**Finding the strain along [111] under uniaxial stress at which AlNi (CsCl type) reaches a set Fermi velocity**

For AlNi (CsCl type), the strain along [111] under uniaxial stress is sought that brings the Fermi velocity to 7.245 ×10⁵ m/s, within 0.006 ×10⁵ m/s, using PBEsol calculations in the unnamed plane-wave code. No setting other than -1.5, 0, +1.5 and +3 % can be run.

The search starts at 0 %, which gives 7.338 ×10⁵ m/s.

The value lies above the target. With one point the direction is unknown, so a second run follows at -1.5 %, giving 7.356 ×10⁵ m/s.

The last step went the wrong way. The next run, on the other side at +1.5 %, gives 7.289 ×10⁵ m/s.

The linear estimate from the last two runs is about +3.5 %. The closest setting available is +3 %, which gives 7.244 ×10⁵ m/s.

The target is reached at +3 % with 7.244 ×10⁵ m/s, after four runs in total.

The complete list of runs, in the sequence they were carried out, is given here.

```
strain (%),mean Fermi velocity (×10⁵ m/s)
0,7.338
-1.5,7.356
1.5,7.289
3,7.244
```